In this section, the thickness of a hydrogen-capped film with (11-20) faces was sought at which the minimum direct gap of SiGe3 (P3m1) reached 3.073 eV to within 0.060 eV. The runs were made with HSE06 in VASP. All structures used here had first been relaxed with PBEsol. No settings other than 5.9, 7.9, 9.9 and 11.9 Å could be used for the runs.

Starting at 7.9 Å, the calculation gave 2.500 eV.

The value was too low. Since one run alone did not indicate the direction, a second one followed at 5.9 Å, giving 3.062 eV. It fell within the tolerance, so the search stopped at this point.